To find the biaxial strain in its plane that gives WMo3S8 (single layer) a minimum direct gap of 2.10 eV (within 0.02 eV), we ran a series of HSE06@PBE calculations in GPAW. Structural relaxation was done separately, with PBE, ahead of the calculations reported here. For this question, the choice is limited to 0, +0.8, +1.6 and +3.2 %, since those are the only settings at which runs are possible.

At 0 %, the result is 2.19 eV. Starting from an extreme setting, the first result was too high. Settings on that side are exhausted by definition, so we move inward to +1.6 %. The result there is 1.99 eV.

The last two runs suggest, by a straight line, a setting of about +0.72 %. At +0.8 %, the closest available, the result is 2.09 eV. That result is close enough to the target, and the search ends.